We look for the strain along [0001] under uniaxial stress that brings the mean nearest-neighbour distance of Ce2HfO6 (P-3m1) to 2.2441 Å. A deviation of 0.0010 Å is allowed. The method is LAK, in VASP. Runs are possible only at -3, -2, -1 and 0 %.

Start at −2 %. The result is 2.2465 Å. The value so far is too high. We know that stretching a crystal usually moves its atoms apart. So the next setting is −3 %. It gives 2.2413 Å. The search ends without a match. 2.2441 Å falls between the results of the neighbouring settings −3 % and −2 %, but neither is within the tolerance. The closest is −2 %, at 2.2465 Å. Interpolating in a straight line gives about −2.5 %.